### Selecting one of the crystals of space group C2/m by its volume per atom

We have 10 crystals of space group C2/m. We want one whose volume per atom is 11.241 Å³, give or take 0.800 Å³. The volume per atom comes from PET-OMat-S calculations in UPET, one crystal after another.

The mean atomic mass is already known for each candidate. The table lists it.

```
candidate	mean atomic mass (u)
ScAlInN3	38.1
La5Si5I3	93.5
Cs3LaLu2S6	90.0
Cu3BiTe4	113.8
Al5Cu4Au	58.6
PbSnS2	97.5
LiN3	12.2
Ti3TaMn4	68.0
Ga3AlN4	36.5
LiCo3O6	28.0
```

In crystals of space group C2/m, mean atomic mass and volume per atom mostly rise together: a higher mean atomic mass goes with a larger volume per atom. Earlier results show this, and we use it here.

1. We calculate Cu3BiTe4 first. It gives 25.227 Å³.
2. This is too high. So the next crystal should have a lower mean atomic mass. We take Al5Cu4Au, with mean atomic mass 58.6 u. It gives 14.735 Å³.
3. From a straight line through the two most recent points, a mean atomic mass of about 40.2 u is expected to meet the target. Among those left, ScAlInN3 (38.1 u) is nearest, and its result is 11.011 Å³.

The result is within the tolerance of the target. We have found the crystal.